### Control of volume per atom in NbN (WC type) by pressure

Problem: determine the pressure that gives NbN (WC type) a volume per atom of 10.505 Å³ ± 0.007 Å³. Method: PBEsol, as run in VASP 6.6.1. For this question, the available settings are 0, 1.5, 3 and 4.5 GPa only.

We begin at 0 GPa, which yields 10.642 Å³. The value so far is too high. Since pressure lowers the volume per atom, the next setting is 3 GPa, which gives 10.549 Å³.

From a linear estimate based on the last two runs, the target should be reached at roughly 4.4 GPa. The nearest available setting is 4.5 GPa, so the next run is made there. It gives 10.504 Å³. This meets the target of 10.505 Å³ within the tolerance. The search is complete.